Which of 14 crystals that contain hydrogen has a density of 5.0 g/cm³, within 0.3 g/cm³? To answer this, the density is computed for each candidate in turn, with PBE in VASP.

The candidates and their known mean atomic mass are listed below.

```json
[
  {"candidate": "MgH2", "structure": "Immm", "mean atomic mass (u)": 8.8},
  {"candidate": "ZrH", "structure": "P4_2/mmc", "mean atomic mass (u)": 46.1},
  {"candidate": "HgH3", "structure": "I4/mmm", "mean atomic mass (u)": 50.9},
  {"candidate": "LaH", "structure": "P6/mmm", "mean atomic mass (u)": 70.0},
  {"candidate": "NbH", "structure": "Pnma", "mean atomic mass (u)": 47.0},
  {"candidate": "HfH3Cl", "structure": "P-3m1", "mean atomic mass (u)": 43.4},
  {"candidate": "Zr3H", "structure": "Cu3Au type", "mean atomic mass (u)": 68.7},
  {"candidate": "Dy2H", "structure": "P4/nmm", "mean atomic mass (u)": 108.7},
  {"candidate": "CoH3", "structure": "P4/mmm", "mean atomic mass (u)": 15.5},
  {"candidate": "RuH4Cl", "structure": "F-43m", "mean atomic mass (u)": 23.4},
  {"candidate": "Li3H8", "structure": "R-3m", "mean atomic mass (u)": 2.6},
  {"candidate": "SnH2", "structure": "Immm", "mean atomic mass (u)": 40.2},
  {"candidate": "BeH2", "structure": "P2", "mean atomic mass (u)": 3.7},
  {"candidate": "Sr3Zn2H", "structure": "P4mm", "mean atomic mass (u)": 65.8}
]
```

Among crystals that contain hydrogen, earlier calculations indicate that those with a higher mean atomic mass generally also have a higher density, and the selection was made on this basis.

Starting with Li3H8, the calculated value is 0.6 g/cm³.

The value falls short of the target. The next candidate therefore has a higher mean atomic mass: HgH3, at 50.9 u, which gives 9.5 g/cm³.

From the last two results, a linear estimate gives a mean atomic mass of roughly 26.5 u. The nearest remaining candidate, RuH4Cl, has 23.4 u and gives 5.0 g/cm³.

This crystal is therefore the one sought.